Using PBEsol in VASP 6.6.1, candidates among 15 films that contain indium are calculated one by one until one has an electron affinity within 0.08 eV of 2.27 eV.

From earlier calculations, the candidates have the band gaps shown in the table.

```
candidate          crystal structure                    film  band gap (eV)
GaIn2Sb2As(11-20)               P3m1                   4.4 Å            1.1
Ga4InAs2P3(010)                   Cm                   4.0 Å            1.6
Sc3AlInN5(010)                    Cm                   4.5 Å            1.8
Sc4AlInN6(010)                  C2/m                   9.4 Å            0.9
YIn3O6(0001)                       –  10 Å, Y at the surface            1.9
GaIn2SbAs2(11-20)               P3m1                   4.3 Å            1.3
AlGa4InAs2P4(010)                 Cm                  17.8 Å            0.7
In5As4P(100)                     I-4                  14.3 Å            0.7
YScIn2N4(11-20)                 R-3m                   6.7 Å            0.3
InP(10-10)                  wurtzite                   7.2 Å            1.2
Sc2InN3(100)                    C2/m                   6.8 Å            0.6
In3SbAs2(11-20)                 P3m1                   8.8 Å            0.8
Ga5InAs6(10-10)                 P31m                  18.2 Å            0.8
InSb(10-10)                 wurtzite                  11.9 Å            0.6
In3AsPN(100)                    Imm2                   4.0 Å            0.4
```

Among films that contain indium, a larger band gap has mostly gone with a smaller electron affinity in earlier results, so the search uses this as a guide.

Candidate one, In5As4P(100), has an electron affinity of 3.74 eV. The result lies above the target, so Ga4InAs2P3(010), whose band gap is larger at 1.6 eV, is tried. It gives 3.73 eV. That is too high, so a crystal with a larger band gap comes next: YIn3O6(0001), with a band gap of 1.9 eV. It gives 1.91 eV. A straight line through the last two results puts the target at a band gap of about 1.8 eV. Of the crystals left, Sc3AlInN5(010) comes nearest (1.8 eV) and gives 2.30 eV. Match found. The search is complete after four runs.